We search for the thickness of a film with (110) faces that brings the density of states near the Fermi level of AlCo (CsCl type) to 0.51 states/eV per atom, allowing 0.01 states/eV per atom, using r2SCAN in VASP. All crystals entered the calculations in structures previously relaxed with LDA. Only the settings 5.9, 7.9, 9.9 and 11.9 Å can be computed, and the search is restricted to them.

We start at 11.9 Å and obtain 0.43 states/eV per atom.

Run one was made at the edge of the available settings. Its value was too low, which leaves settings on one side only. Setting 7.9 Å comes next and gives 0.58 states/eV per atom.

The target lies between the results at 7.9 Å and 11.9 Å, so we run at 9.9 Å, which lies between them. It gives 0.51 states/eV per atom.

This is within the tolerance, so the search stops here.